Among 11 crystals that contain indium, the one with a band gap of 0.27 eV is to be found, to within 0.06 eV. The candidates are calculated one at a time in SIESTA with LDA. The mean nearest-neighbour distance of each candidate is known from earlier calculations and is listed in the following table.

| candidate | mean nearest-neighbour distance (Å) |
|---|---|
| InAgS2 (I-42d) | 2.4745 |
| In2NiSn (Heusler) | 2.9665 |
| Sc2GaInSe6 (R3) | 2.6073 |
| YSc3In2P3N3 (C2/m) | 2.1997 |
| GaInAsN (Pc) | 2.1387 |
| AlGa3In4Se5S3 (Pm) | 2.4624 |
| ZnInAsTe (R3m) | 2.5206 |
| CsRbInCuCl6 (F-43m) | 2.6417 |
| Al2Ga2InP5 (Cm) | 2.3689 |
| Sc3Al2InN6 (P3m1) | 1.9916 |
| GaInCdO4 (R3m) | 2.0258 |

The choice of candidates can be guided by earlier results for crystals that contain indium. In those, the band gap was mostly smaller when the mean nearest-neighbour distance was larger.

The first candidate is Sc3Al2InN6, for which a band gap of 1.91 eV is obtained. A larger mean nearest-neighbour distance should bring the value down, so CsRbInCuCl6 is chosen, with 2.6417 Å. Its result is 0.00 eV. The next candidate is chosen with a straight line through the last two results, which meets the target at a mean nearest-neighbour distance of about 2.5498 Å. This is closest to ZnInAsTe (2.5206 Å), which gives 0.26 eV. Since the result is close enough to the target, 0.27 eV, this crystal is taken as the answer.